# Search over strain along [100] under uniaxial stress for the volume per atom of LiBeAs (P4/nmm)

Task: find the strain along [100] under uniaxial stress at which the volume per atom of LiBeAs (P4/nmm) reaches 14.36 Å³, within 0.02 Å³. Calculations with WC in SIESTA. Runs are available only at -2, -1, 0, +1 and +2 %.

Start at 0 %. Result: 14.24 Å³.

Value so far is too low. Since stretching a crystal usually gives it more volume, the next setting is +2 %, which gives 14.47 Å³.

A line through the last two results gives about +1.0 %. Nearest setting is +1 %, result 14.35 Å³.

The result is close enough to 14.36 Å³. Search ends.